Question: at which biaxial strain in the (0001) plane does the volume per atom of YSc2N3 (P-3m1) reach 12.194 Å³, within 0.020 Å³? Answered by calculations with PBEsol in VASP. The calculations can be done at -1, -0.5, 0, +0.5 and +1 % and at no other settings.

Run 1, at -1 %, gives 12.018 Å³.

With the value too low, 0 % is taken next, since stretching a crystal usually gives it more volume. Obtained: 12.204 Å³.

The target was 12.194 Å³, and this result is within tolerance. Done.